Goal: find one of 8 crystals that contain indium with a band gap of 0.964 eV, within 0.040 eV. Candidates are calculated one by one with PBEsol in VASP. The crystal structures were relaxed with PBE before these calculations.

Known mean atomic mass of each candidate:

| candidate | structure | mean atomic mass (u) |
|---|---|---|
| Zr2InS3 | P-3m1 | 65.57 |
| YScInN3 | Amm2 | 48.45 |
| In2AsN | P3m1 | 79.64 |
| Al2GaInN4 | P3m1 | 36.82 |
| Al2GaInN4 | Cm | 36.82 |
| Sc3Ga2InN6 | C2/m | 39.43 |
| Sc3GaIn2N6 | C2/m | 43.19 |
| InMo3Se3 | P6_3/m | 91.37 |

Among crystals that contain indium, a higher mean atomic mass mostly goes with a smaller band gap. Earlier results show this, and the search uses it.

1. The search begins with In2AsN, which gives 0.000 eV.
2. This is too low. So a crystal with a lower mean atomic mass is next: YScInN3, with 48.45 u. It gives 0.981 eV.

This is the one that was looked for. The search stops after two runs.